Searching crystals of three elements for a chosen effective hole mass

In this example we search 11 crystals of three elements for one with an effective hole mass of 0.51 mₑ, within 0.08 mₑ. Each candidate's effective hole mass is calculated in turn with PBE+D3(BJ) in GPAW 26.7.0. Note for beginners: the structures were not relaxed with the same method. That step was done beforehand with PBEsol.

Before we begin, it helps to look at the minimum direct gap of each candidate, known from earlier calculations.

| candidate | structure | minimum direct gap (eV) |
|---|---|---|
| Al3AsP2 | Imm2 | 1.6 |
| Bi2TeO6 | R-3 | 2.8 |
| Si3SnO8 | R3m | 3.2 |
| Al2SbAs | Pmn2_1 | 0.9 |
| Ga2CdSe4 | I-4 | 1.5 |
| SiGe5N8 | F-43m | 2.0 |
| Si2N2O | Cmc2_1 | 5.2 |
| Zn3Se2S | P3m1 | 1.4 |
| LiAlS2 | Pmmm | 0.7 |
| Ga2HgS4 | I-4 | 1.8 |
| Cd2SeS | P-4m2 | 0.8 |

In earlier results for crystals of three elements, the minimum direct gap and the effective hole mass mostly rise together, with a larger minimum direct gap going with a larger effective hole mass. This tells us which candidate to pick. We begin with Ga2CdSe4, which gives an effective hole mass of 0.29 mₑ. That falls short of the target, so we choose a candidate with a larger minimum direct gap, namely Al3AsP2 at 1.6 eV. The calculation gives 0.36 mₑ. The result is below the target, so the next candidate should have a larger minimum direct gap. We choose SiGe5N8, with 2.0 eV, and get 0.70 mₑ. Fitting a straight line to the last two results, we expect the target near a minimum direct gap of 1.8 eV. We try Ga2HgS4, the nearest remaining candidate at 1.8 eV, and get 0.40 mₑ. Let us take stock after four runs. The results and the rule we followed both point to minimum direct gap between 1.8 eV and 2.0 eV for the crystal we are looking for. Unfortunately, no untried candidate lies in that window, and so we stop. For the record, Ga2HgS4 came closest, with 0.40 mₑ.